At which share of Te replaced by S does the entropy at 298 K of CdTe (zinc blende) come to 39 J/(K·mol of atoms), within 1 J/(K·mol of atoms)? Calculations with PBEsol in VASP answer the question. The data set contains runs at 0, 25, 50, 75 and 100 % only.

We start at 50 % and obtain 42 J/(K·mol of atoms). The value lies above the target. A single run cannot tell the direction, so we try 25 % next and obtain 45 J/(K·mol of atoms). From a linear estimate through the last two points, the target lies near 75 %. We take 75 %, the nearest setting, and get 39 J/(K·mol of atoms). With this result inside the tolerance, the search is complete.